### Finding the pressure that gives NbO (Pm-3m) its desired bulk modulus

Calculations with PBEsol, performed in VASP, are used to locate the pressure at which NbO (Pm-3m) has a bulk modulus of 291.0 GPa, within 1.0 GPa. Calculations are available only at the following settings: 0, 1.5, 3 and 6 GPa.

An initial run is made at 0 GPa, and it gives 266.2 GPa.

The search began at the very edge of the available settings, and that first result fell short. The next step was therefore 3 GPa, and it produced 278.9 GPa.

On a linear estimate from the last two runs, the target lies near 5.9 GPa. The nearest setting on offer is 6 GPa, with a result of 291.2 GPa.

That meets the target: at 6 GPa, the value is 291.2 GPa, and the search ends after three runs.